**Matching a wanted volume per atom in GaInO3 (C2/m) by changing the pressure**

For GaInO3 (C2/m), I look for the pressure at which the volume per atom comes to 10.51 Å³, within 0.05 Å³, using r2SCAN in the unnamed code. Keep in mind that the setup allows 0, 4, 8 and 16 GPa and nothing else.

The first run, at 0 GPa, gives 11.52 Å³. So far the value comes out too high. I choose 4 GPa next because pressure lowers the volume per atom, and it gives 11.25 Å³. A straight line through the last two results points to about 15.0 GPa. I run 16 GPa, the closest setting available, and it gives 10.53 Å³. It falls within the tolerance, which ends the search after three runs.

You can find every run from above in this table, kept in the order in which I made them.

```
pressure (GPa)	volume per atom (Å³)
0	11.52
4	11.25
16	10.53
```